Our search covers 11 crystals that contain mercury. The target is an elastic constant C33 of 42 GPa with a tolerance of 3 GPa. Each step is one calculation with PET-OMAD-S in UPET. Before we begin, it helps to see what is known. Earlier calculations give the following mean nearest-neighbour distances for the candidates.

```
candidate	mean nearest-neighbour distance (Å)
Zn3HgSe4 (P3m1)	2.463
Mg6HgTe7 (R3m)	2.790
SrHgO2 (R-3m)	2.093
CdHgS2 (P-4m2)	2.528
CdHg4S5 (R3m)	2.537
CdHgSeS (P3m1)	2.559
Hg5Te3Se2 (R3m)	2.720
Cu2HgI4 (P-42m)	2.617
ZnHgSe2 (P-4m2)	2.503
Cu2HgGeTe4 (I-42m)	2.594
Li5Hg (P-6m2)	2.943
```

A trend from earlier results guides the choice. Among crystals that contain mercury, those whose mean nearest-neighbour distance is larger mostly have an elastic constant C33 that is lower. Our first calculation is for CdHg4S5. The elastic constant C33 is 89 GPa. We are above the target, so the next crystal should have a larger mean nearest-neighbour distance. Hg5Te3Se2 fits, with 2.720 Å, and gives 71 GPa. From the last two points, a straight line gives a mean nearest-neighbour distance of about 3.015 Å for the target. We pick Li5Hg, whose mean nearest-neighbour distance of 2.943 Å is nearest, and obtain 34 GPa. A straight line through the last two results puts the target at a mean nearest-neighbour distance of about 2.895 Å. Of the crystals left, Mg6HgTe7 comes nearest, with 2.790 Å. It gives 56 GPa. Let us take stock. The results so far, combined with the rule that guided our choices, say that the crystal we seek should have a mean nearest-neighbour distance between 2.790 Å and 2.943 Å. Checking the list of untried candidates, we find none in this range. The search therefore ends without a find. For comparison, the closest value seen across four runs was 34 GPa, for Li5Hg.